Which of 10 silicon vacancies has a defect formation energy of 3.40 eV, within 0.30 eV? The defect formation energy is calculated for one candidate at a time with PBEsol in GPAW 26.7.0.

Earlier calculations give the outward shift of the neighbours of each candidate:

```
candidate	crystal structure	defect	mean outward shift of neighbours (Å)
Si4GeSn2C5	Cm	Si vacancy (site 4 of 4), cell of 23 atoms	0.53
Si3Ge2Sn	P3m1	Si vacancy (next to 3 Si and 1 Sn), cell of 23 atoms	-0.50
Si3Ge3N8	P31c	Si vacancy, cell of 27 atoms	0.11
Si15Ge	Amm2	Si vacancy (site 7 of 8), cell of 31 atoms	-0.22
Ti4Si3Ge	P2/m	Si vacancy (site 2 of 3), cell of 31 atoms	-0.02
Si4SnC5	Cm	Si vacancy (site 3 of 4), cell of 29 atoms	0.22
Si5Ge2C	Pmm2	Si vacancy (site 2 of 3), cell of 31 atoms	-0.30
Si3Sn	R3m	Si vacancy (next to 3 Si and 1 Sn), cell of 27 atoms	-0.46
Si5Ge7	R3	Si vacancy (site 5 of 5), cell of 23 atoms	-0.34
VPtSi	half-Heusler	Si vacancy, cell of 23 atoms	0.01
```

For silicon vacancies, previous results link a larger outward shift of the neighbours to a higher defect formation energy in most cases, which informs the next choice.

1. Starting with the Si vacancy in Si3Sn gives a defect formation energy of 1.60 eV.
2. Since the value is below the target, a candidate with a larger outward shift of the neighbours follows: the Si vacancy in Si5Ge2C, at −0.30 Å. Result: 1.81 eV.
3. To bring the value up, the Si vacancy in Si15Ge is taken next, with a larger outward shift of the neighbours of −0.22 Å. It gives 3.28 eV.

It matches the target of 3.40 eV. Search complete after three runs.